### Adjusting the strain along [001] under uniaxial stress to reach a set mean nearest-neighbour distance in ZnAl2O4 (spinel)

Using PBE in VASP 6.6.1, we determined the strain along [001] under uniaxial stress required for the mean nearest-neighbour distance of ZnAl2O4 (spinel) to equal 1.939 Å within 0.001 Å. Runs are available at -2.4, -1.6, -0.8 and 0 % and at no other settings.

An initial calculation at -0.8 % returned 1.932 Å. The current result was too low, and given that stretching a crystal usually moves its atoms apart, the appropriate next setting was 0 %. This run returned 1.939 Å. With this value inside the tolerance, the search was concluded.